Finding the strain along [001] under uniaxial stress that gives BaTiO3 (cubic perovskite) a chosen transverse strain

The goal is to find the strain along [001] under uniaxial stress that gives BaTiO3 (cubic perovskite) a transverse strain of -0.489 %, within 0.050 %. Calculations with LDA in Quantum ESPRESSO are used for this. The set of possible settings is -2, -1, +1 and +2 %, and no others can be run.

The first calculation is at +1 %. The result is -0.251 %.

So far the result is too high. Since a crystal that is stretched in one direction usually shrinks across it, the next setting should be +2 %. The run with +2 % gives -0.492 %. This value is close enough to -0.489 %. No further runs are needed.